Goal: the pressure where Cu6PtIr3 (P-6m2)'s volume per atom comes to 12.879 Å³, within 0.020 Å³. Calculations are done with PBEsol in GPAW 26.7.0. The choice of setting is limited to 0, 2, 4, 6 and 8 GPa.

At 4 GPa, the first run gives 12.704 Å³. So far the value is too low. Since pressure lowers the volume per atom, we move to 2 GPa. The result is 12.809 Å³. Draw a straight line through the last two results. It meets the target near 0.7 GPa. So the next run is at 0 GPa, which gives 12.921 Å³. No available setting hits 12.879 Å³. It lies between the results for 0 GPa and 2 GPa, and both are outside the tolerance. The best is 0 GPa, with 12.921 Å³. A straight line between the two results gives about 0.7 GPa.